**Screening of crystals of three elements by maximum zone-centre phonon frequency without LO shift**

Of 11 crystals of three elements, the one whose maximum zone-centre phonon frequency without LO shift equals 585 cm⁻¹ to within 40 cm⁻¹ is to be identified. Calculations are done singly, with PBEsol using VASP 6.6.1.

From previous calculations, the following values of the mean nearest-neighbour distance are known for the candidates.

| candidate | mean nearest-neighbour distance (Å) |
|---|---|
| MgHg2O3 (Cmc2_1) | 2.06 |
| LaB2C2 (P4/mbm) | 1.79 |
| AgSbTe2 (R-3m) | 2.97 |
| Pb5Se4S (I4/mmm) | 3.01 |
| ScAuO2 (P6_3/mmc) | 2.05 |
| Cu2AuBi (F-43m) | 2.83 |
| LaTlHg2 (Heusler) | 3.22 |
| ZrSi2O6 (C2) | 1.66 |
| MnSiSb2 (P3m1) | 2.59 |
| Na3SbTe4 (Pm-3m) | 3.09 |
| Lu3TlC (Pm-3m) | 2.55 |

For crystals of three elements, previous results indicate that the maximum zone-centre phonon frequency without LO shift is mostly lower when the mean nearest-neighbour distance is larger. This is used to order the candidates. The search began with Pb5Se4S. Its maximum zone-centre phonon frequency without LO shift came out as 184 cm⁻¹. The result falls short of the target. The next candidate is therefore Lu3TlC, whose mean nearest-neighbour distance is smaller at 2.55 Å. Its result was 386 cm⁻¹. The straight line through the two latest results met the target at a mean nearest-neighbour distance of about 2.10 Å, and MgHg2O3, at 2.06 Å, was the nearest candidate left. It gave 557 cm⁻¹. The result matches the target of 585 cm⁻¹, so this is the crystal that was looked for. The search took three runs.